**Pressure needed to reach a target mean nearest-neighbour distance for Sc2GaInO6 (P-6m2)**

Goal: find the pressure at which Sc2GaInO6 (P-6m2) has a mean nearest-neighbour distance of 2.0355 Å within 0.0020 Å, using SevenNet-l3i5 calculations in SevenNet 0.13.0. Runs are possible only at 0, 1.5, 3 and 6 GPa.

A first calculation at 0 GPa returns 2.0548 Å. So far the result is too high. Because pressure usually brings the atoms closer together, the search turns to 3 GPa. The run there gives 2.0425 Å. Drawing a straight line through the last two points puts the target near 4.7 GPa, so 6 GPa comes next and gives 2.0308 Å. Outcome: no setting qualifies. The target, 2.0355 Å, sits between the results for the adjacent settings 3 GPa and 6 GPa, and both miss the tolerance. Best is 6 GPa, at 2.0308 Å. A linear estimate places the target near 4.8 GPa.